Here we have 11 crystals that contain oxygen, and we want the one whose electronic permittivity is 3.92, within 0.10. We'll compute electronic permittivity candidate by candidate with PBEsol in VASP.

For each candidate, the band gap is already known from earlier calculations, as shown in the table.

```
candidate           band gap (eV)
NaLiTa2O6 (Fm-3m)             2.3
NbAl2SbO8 (Cm)                2.9
ScGaCu2O4 (P-3m1)             1.0
MgZn3Si4O12 (C2)              3.7
LuTaO4 (I4_1/amd)             4.2
ZrSnO3 (R3m)                  2.7
Sr2TaBiO6 (Pmm2)              1.8
MgO (wurtzite)                3.4
SrCaZrTiO6 (F-43m)            2.4
TiSnPb2O6 (Amm2)              2.2
MgIn4CdO8 (F-43m)             1.4
```

So to pick the next candidate, we lean on what earlier results show for crystals that contain oxygen: those with a larger band gap mostly have a lower electronic permittivity.

Starting with MgIn4CdO8, the result is 4.47.

Too high. Next is Sr2TaBiO6, whose band gap is larger at 1.8 eV, and it gives 4.59.

So Sr2TaBiO6 took us further from the target, even though band gap said otherwise. Band gap is only a rough guide, and the search continues. Since the result is above the target, we pick NaLiTa2O6 with its larger band gap of 2.3 eV. That gives 5.28.

So NaLiTa2O6 took us further from the target, even though band gap said otherwise. Band gap is only a rough guide, and the search continues. Since the result is above the target, we pick MgO with its larger band gap of 3.4 eV. That gives 3.01.

A straight line through the last two results puts the target at a band gap of about 3.0 eV. The closest remaining candidate is NbAl2SbO8, at 2.9 eV, and it gives 3.96.

That matches the target of 3.92 within the tolerance, so this crystal is the one we wanted.